Searching crystals of two elements for a given formation energy

We seek, among 12 crystals of two elements, one with a formation energy of -0.48 eV/atom (tolerance 0.10 eV/atom). Candidates are calculated one by one with PBE+D3(BJ) in the unnamed plane-wave code. The table gives the known mean atomic mass of each candidate.

| candidate | mean atomic mass (u) |
|---|---|
| BaO (CsCl type) | 76.66 |
| CuZn (CsCl type) | 64.46 |
| KF (CsCl type) | 29.05 |
| PbSe (zinc blende) | 143.09 |
| LiF (zinc blende) | 12.97 |
| CsH (rock salt) | 66.96 |
| Sr2Sb (I4/mmm) | 99.00 |
| TiCo (CsCl type) | 53.40 |
| PbSe (Cmcm) | 143.09 |
| SrO (zinc blende) | 51.81 |
| NaCl (zinc blende) | 29.22 |
| NiAl (CsCl type) | 42.84 |

We are guided by earlier results for crystals of two elements: where the mean atomic mass is higher, the formation energy is mostly higher as well.

Starting with CuZn, the calculated formation energy is -0.10 eV/atom. Too high. We therefore take SrO, whose mean atomic mass is lower (51.81 u), and obtain -2.66 eV/atom. Below target, so the next candidate has a higher mean atomic mass. This is TiCo, at 53.40 u, giving -0.42 eV/atom. That is close enough to the target, so this crystal is the answer.